**Picking a crystal by effective hole mass from among crystals of two elements**

Among 10 crystals of two elements, we are looking for one with an effective hole mass of 0.26 mₑ, within 0.02 mₑ. We compute the effective hole mass for one crystal after another, using GFN1-xTB in tblite 0.8.0.

Earlier calculations give us the band gap of every candidate, as listed here:

| candidate | structure | band gap (eV) |
|---|---|---|
| SiGe | C2/m | 0.353 |
| GeC5 | P3m1 | 1.693 |
| Si9Sn | Cm | 0.385 |
| Si3C5 | P-43m | 1.980 |
| GeC | R3m | 3.017 |
| Si9Sn | I-4m2 | 0.333 |
| BP | P-6m2 | 0.704 |
| ZrS2 | Pca2_1 | 0.667 |
| BP | wurtzite | 2.569 |
| Si3Ge2 | C2/m | 0.306 |

We can use a trend from earlier results: among crystals of two elements, the band gap and the effective hole mass mostly rise together. So when the effective hole mass should be larger, we pick a candidate whose band gap is larger.

1. Starting with Si3C5, the effective hole mass is 0.86 mₑ.
2. The result exceeds the target. The next choice, Si9Sn (I-4m2), has a smaller band gap of 0.333 eV and gives 0.25 mₑ.

That matches the target of 0.26 mₑ, and we can stop after two runs.